Calculations with PBEsol in Quantum ESPRESSO 7.5 are used to find out at which strain along [001] under uniaxial stress the volume per atom of K2TaNbO6 (Pm) equals 13.05 Å³, within 0.02 Å³. Only the following settings are available for runs: 0, +1.5, +3 and +4.5 %.

At 0 %, the starting point, the result is 12.72 Å³.

At this stage the value is too low. Physics helps with the next step: stretching a crystal usually gives it more volume. We therefore choose +3 %, which gives 12.93 Å³.

A straight line through the last two runs reaches the target at about +4.7 %. The nearest available setting is +4.5 %, which gives 13.05 Å³.

Since this is within the tolerance, the search is finished after three runs.